### CoHSe2 (Cmcm): the pressure required for a prescribed mean nearest-neighbour distance

We sought the pressure at which the mean nearest-neighbour distance of CoHSe2 (Cmcm) reaches 2.0293 Å, within 0.0030 Å, using r2SCAN calculations in VASP 6.6.1. Runs can be carried out only at 0, 2.5, 5 and 10 GPa, with no intermediate settings.

At 0 GPa, the initial run returns 2.0592 Å. With the current value too high, the choice of the next setting follows from the fact that pressure usually brings the atoms closer together. Accordingly, 2.5 GPa is calculated next and yields 2.0424 Å. A straight line through the last two runs reaches the target at about 4.4 GPa. The nearest available setting is 5 GPa, which gives 2.0274 Å. Since this is within the tolerance, the search is complete after three runs.